Searching crystals of space group Pn-3m for a chosen mean nearest-neighbour distance

The task is to find which of 8 crystals of space group Pn-3m has a mean nearest-neighbour distance of 1.838 Å, to within 0.030 Å. Calculations with PET-OMat-S in UPET give the mean nearest-neighbour distance of one candidate at a time.

The known mean atomic mass of the candidates is collected in the following table.

| candidate | mean atomic mass (u) |
|---|---|
| In2O | 81.88 |
| Sn3Sb2 | 119.93 |
| Ag2O | 77.25 |
| Na2O | 20.66 |
| Hg3As2 | 150.32 |
| Hg2S | 144.41 |
| Cd3P2 | 79.84 |
| Cu2O | 47.70 |

The search draws on a trend among crystals of space group Pn-3m: in earlier results, those with a higher mean atomic mass mostly show a larger mean nearest-neighbour distance.

The first candidate is Hg2S, and its mean nearest-neighbour distance is 2.663 Å.

That is too high, so the next candidate has a lower mean atomic mass: Cu2O, at 47.70 u. It gives 1.855 Å.

This crystal is the one the search looks for, so the search ends.